At which pressure does the mean nearest-neighbour distance of Sc3GaN4 (Pmm2) attain 2.057 Å, within a tolerance of 0.002 Å? This question is addressed by SevenNet-l3i5 calculations in SevenNet 0.13.0. The set of settings at which runs were possible comprises 0, 2, 4 and 8 GPa and no others.

The first run, at 0 GPa, gives 2.073 Å.

The current value is too high. As pressure usually brings the atoms closer together, the appropriate next setting is 4 GPa, for which the calculation returned 2.057 Å. This falls within the tolerance, and the search is accordingly concluded.